**Search over pressure for a target lattice parameter a of MgH2O2 (P-3m1)**

I wanted to find the pressure at which the lattice parameter a of MgH2O2 (P-3m1) reaches 3.076 Å, within 0.003 Å, using r2SCAN+D3(BJ) calculations in GPAW. The available settings are limited to 0, 1.5, 3 and 6 GPa, and I have no runs at any other value.

I started at 0 GPa and obtained 3.134 Å. So far the result is too high. It is known that pressure usually shortens the lattice parameters. On that basis I continued with 1.5 GPa, which gave 3.118 Å. A straight line through the last two runs reaches the target at about 5.4 GPa. The nearest available setting is 6 GPa, which gave 3.076 Å. The result lies within the tolerance of the target, so no further runs are needed.